The target is a cohesive energy of 2.55 eV/atom, with a tolerance of 0.05 eV/atom, among 9 crystals of three elements. Each candidate is calculated in turn with Hartree-Fock in VASP. Before these calculations, the crystal structures had been relaxed with r2SCAN. Below, each candidate is shown with its mean atomic mass, which is available in advance.

| candidate | mean atomic mass (u) |
|---|---|
| MgSb2O6 (C2/m) | 40.4 |
| Cd2SiO4 (I4/mmm) | 45.3 |
| AlAgSe2 (P3m1) | 73.2 |
| Si3CN4 (Pm) | 19.0 |
| GaAlN2 (Pmc2_1) | 31.2 |
| MgCdTe2 (P-3m1) | 98.0 |
| AlAgS2 (P3m1) | 49.7 |
| B4AsP3 (Cm) | 26.4 |
| SrCa2O3 (Immm) | 36.0 |

For crystals of three elements, earlier results suggest that the cohesive energy is mostly lower where the mean atomic mass is higher. Candidates are chosen with this in mind.

Starting with AlAgSe2, the calculation gives 1.98 eV/atom. With the result too low, AlAgS2 follows, having a lower mean atomic mass of 49.7 u. It gives 2.33 eV/atom. A linear estimate from the last two results gives a mean atomic mass of about 34.9 u. With 36.0 u, SrCa2O3 is the closest of the remaining crystals, and it yields 3.35 eV/atom. Following a straight line through the previous two results, a mean atomic mass of about 46.7 u should hit the target. The candidate nearest to that is Cd2SiO4 (45.3 u), giving 2.55 eV/atom. This is the crystal that was looked for, so the search ends here.